### Target mean nearest-neighbour distance of C (single layer) and the biaxial strain in its plane that yields it

Calculations with r2SCAN in the unnamed code determine at which biaxial strain in its plane the mean nearest-neighbour distance of C (single layer) comes to 1.418 Å within 0.001 Å. The available settings are limited to -1, -0.5, 0, +0.5 and +1 %.

Our starting point is +1 %, with a result of 1.432 Å. We know that stretching a crystal usually moves its atoms apart. As the present value is too high, the search continues with +0.5 % and obtains 1.425 Å. A straight line through the last two runs reaches the target at about 0.00 %. The nearest available setting is 0 %, which gives 1.418 Å. The search therefore ends after three runs, since the result falls within the tolerance.

We summarize all of these runs in the table below, listed in the order in which they ran.

| strain (%) | mean nearest-neighbour distance (Å) |
|---|---|
| 1 | 1.432 |
| 0.5 | 1.425 |
| 0 | 1.418 |